# Screening crystals of two elements by minimum direct gap

Target: a minimum direct gap of 2.36 eV, within 0.10 eV. Candidates: 12 crystals of two elements. Each is calculated with optB88-vdW in VASP, one at a time. The geometries used here come from a prior PBEsol relaxation.

For each candidate, the mean atomic mass is known in advance. The values are:

```
candidate          mean atomic mass (u)
Si5Ge7 (Cm)                        54.1
SiC (zinc blende)                  20.0
ZrO2 (P2_1/c)                      41.1
Si5Ge (C2/m)                       35.5
SiGe7 (P-43m)                      67.1
TiO2 (P2_1/c)                      26.6
SiGe5 (P3m1)                       65.2
CdSe (wurtzite)                    95.7
IrF3 (R-3c)                        62.3
FeSi (P2_13)                       42.0
MoSn2 (P6_222)                    111.1
SiC (P3m1)                         20.0
```

Among crystals of two elements, earlier results link a higher mean atomic mass to a smaller minimum direct gap in most cases. We use this to choose. We start with Si5Ge7, which gives 0.17 eV. To bring the value up, a crystal with a lower mean atomic mass is chosen. This is SiC (zinc blende) (20.0 u), which gives 4.69 eV. The linear estimate for the mean atomic mass is about 37.6 u. Si5Ge comes closest among the remaining candidates, at 35.5 u. Result: 0.76 eV. Linear estimate: a mean atomic mass of about 29.2 u. Nearest candidate left: TiO2, with 26.6 u. Result: 2.33 eV. That is within the tolerance, so this crystal is the one sought. The search took four runs.